For Zn2TeS (P3m1), the question is which biaxial strain in the (11-20) plane gives a maximum zone-centre phonon frequency without LO shift of 426.2 cm⁻¹, to within 0.5 cm⁻¹. It is answered with Stillinger-Weber calculations in LAMMPS 22 Jul 2025. The choice of setting is confined to -2.25, -1.5, -0.75 and 0 %.

At -0.75 %, the first result is 423.0 cm⁻¹. Too low, but a single run cannot show which way to go. A second run at -1.5 % gives 426.1 cm⁻¹. This is within the tolerance, so the search ends.